Screening crystals that contain lead for a wanted longitudinal speed of sound

Among 12 crystals that contain lead, one with a longitudinal speed of sound of 3.5 km/s (tolerance 0.1 km/s) is sought. Each candidate is calculated in turn with MACE-MPA-0 in MACE 0.3.16. Candidates with their known mean atomic mass:

```
candidate           mean atomic mass (u)
PbBiSbO6 (P312)                     70.4
Pb2SeS (R-3m)                      131.4
Sr2SnPbO6 (Fm-3m)                   59.7
SrAl2PbO6 (P4/mmm)                  44.5
ZrAl2PbO6 (P4/mmm)                  44.8
Ba2SnPbO6 (P4/mmm)                  69.7
HgPb2B2O6 (R-3m)                    66.6
Ge4SnPb3 (P-43m)                   128.9
SiGePbC (P3m1)                      80.0
HfNbPb2O6 (I4mm)                    78.2
Cd3PbS4 (Pm-3m)                     84.1
MgSnPbSe3 (P3m1)                    97.9
```

For crystals that contain lead, earlier results link a higher mean atomic mass mostly to a lower longitudinal speed of sound. The next candidate is picked accordingly.

First: SrAl2PbO6, giving 5.7 km/s. Too high, hence MgSnPbSe3, with mean atomic mass 97.9 u, which is higher. It gives 3.6 km/s. The result meets 3.5 km/s within the tolerance, and this crystal is the one looked for.